# Pressure needed for a chosen mean nearest-neighbour distance in BP (zinc blende)

At which pressure does the mean nearest-neighbour distance of BP (zinc blende) reach 1.92 Å, within 0.01 Å? We answer this with PBEsol calculations in Quantum ESPRESSO 7.5. The search is limited to 0, 5, 10 and 20 GPa. Runs at other settings are not possible.

A first calculation at 0 GPa returns 1.96 Å. So far the result is too high. We know that pressure usually brings the atoms closer together. This points to 10 GPa, which gives 1.92 Å. The value is close enough. The search ends after two runs.